**Search for the biaxial strain in the (001) plane that gives NaLiSe (half-Heusler) the wanted density**

The aim is to find the biaxial strain in the (001) plane at which NaLiSe (half-Heusler) has a density of 2.687 g/cm³ (within 0.006 g/cm³), using PBE calculations carried out with VASP. Only the settings -2.25, -1.5, -0.75 and 0 % were accessible in the calculations.

A value of 2.643 g/cm³ is obtained in the first run, at 0 %. It is known that stretching a crystal usually lowers its density. With the current value too low, −0.75 % is chosen next and yields 2.671 g/cm³. Next, −1.5 % is chosen as the available setting nearest to −1.18 %, where a straight line through the last two results meets the target. It gives 2.699 g/cm³. For the neighbouring settings −1.5 % and −0.75 %, the results lie on either side of 2.687 g/cm³, yet neither is close enough. The search therefore ends without a match. The nearest result, 2.699 g/cm³, belongs to −1.5 %, and a linear estimate puts the target at about −1.18 %.